**Matching a desired formation energy within crystals that contain aluminium**

The question is which of 12 crystals that contain aluminium has a formation energy of −1.5950 eV/atom, within 0.1000 eV/atom. Candidates were calculated one after another with PBEsol using VASP 6.6.1.

Values of the volume per atom, obtained in earlier calculations, are available for all candidates and are listed below.

| candidate | volume per atom (Å³) |
|---|---|
| Li5AlAgSn (R3m) | 16.603 |
| AlGaIn6Sb6P2 (Imm2) | 30.772 |
| InAlSb2 (P-6m2) | 30.738 |
| MnAlCu2 (Heusler) | 12.487 |
| TiAlN2 (Pmmn) | 8.849 |
| Sc2AlInO6 (P-6m2) | 11.669 |
| Al3Ga2Sb4As (Imm2) | 27.677 |
| AlGa2Cu3O6 (C2/m) | 10.604 |
| ScAlInN3 (P4mm) | 10.885 |
| MnAlAgPt (F-43m) | 14.785 |
| AlIn4As3N2 (C2) | 20.807 |
| BaZrAl2O6 (P4/mmm) | 10.458 |

The selection was guided by earlier results for crystals that contain aluminium, in which a larger volume per atom is mostly accompanied by a higher formation energy. First, BaZrAl2O6 was calculated, yielding a formation energy of −2.9962 eV/atom. A crystal with a larger volume per atom was needed after this low value, and AlIn4As3N2, at 20.807 Å³, was calculated, giving −0.1779 eV/atom. By a linear estimate from the two latest results, the target corresponds to a volume per atom of about 15.603 Å³. The closest remaining candidate, MnAlAgPt at 14.785 Å³, yielded −0.3407 eV/atom. As the value exceeded the target, AlGa2Cu3O6, whose volume per atom is smaller at 10.604 Å³, was calculated next and gave −1.6518 eV/atom. The search ended with AlGa2Cu3O6, whose value of −1.6518 eV/atom meets the target of −1.5950 eV/atom.